**A crystal with a wanted density among crystals that contain aluminium**

Among 14 crystals that contain aluminium, we search for one with a density of 3.456 g/cm³ within 0.200 g/cm³, calculating each candidate separately with PET-OMat-S in UPET.

The candidates, with their known mean atomic mass, are:

```
candidate	structure	mean atomic mass (u)
AlRu	R-3m	64.0
Al11InO17	P6_3/mmc	23.6
YSc2Al3N6	C2	28.7
ScAl3In2N6	P31m	36.6
GdAl2GaO6	Cm	37.7
TaAlRu2	P4/mmm	102.5
LiZnBe2Al2	Pm	24.1
Li4Al2Ga2Te5Se3	P1	68.5
CrAl5	R-3c	31.2
VAlO4	P-42_1m	23.7
AlGa2In3As6	P3m1	80.0
Al5InWO12	P1	32.9
AlGaAsP	I2_12_12_1	50.7
Al3GaSb4	P-43m	79.7
```

Since earlier results for crystals that contain aluminium show that a higher mean atomic mass mostly comes with a higher density, the mean atomic mass serves as a guide.

We begin with TaAlRu2 and obtain 11.474 g/cm³.

To bring the result down, the search picks a crystal with a lower mean atomic mass: Al11InO17 (23.6 u). It gives 3.557 g/cm³.

That result matches the target of 3.456 g/cm³, and the search stops after two runs.